Quasiparticle mass enhancement of crystals that contain chromium: search for a target value

The search looks among 10 crystals that contain chromium for one with a quasiparticle mass enhancement of 2.414, within 0.040. Candidates are calculated one by one with PBEsol+DMFT in w2dynamics. The crystal structures were relaxed beforehand with PBEsol. The DMFT results are for the paramagnetic state at 600 K. For each candidate, the maximum lasting d-shell moment is known from earlier calculations:

```
candidate,structure,max. lasting moment of a d shell (μB)
MnCrB2,I-4m2,1.038
Cr3P4,Immm,0.381
CrPt2W5,P-4m2,0.889
CrNi5,Cmmm,1.640
Cr5Ni,Cmmm,0.571
V8Cr,I4/mmm,0.272
MnCrGe,P6_3/mmc,1.068
CrRh3,Cu3Au type,1.630
MnCr5,Cmmm,0.354
Mn8Cr,I4/mmm,1.074
```

The choice among crystals that contain chromium is guided by earlier results. Within crystals that contain chromium, a larger maximum lasting d-shell moment mostly comes with a larger quasiparticle mass enhancement.

1. For Cr3P4, the first candidate, the quasiparticle mass enhancement comes out as 1.262.
2. With the value too low, the next candidate is CrRh3, with a larger maximum lasting d-shell moment (1.630 μB). It yields 2.418.

This is the crystal sought. The search took two runs.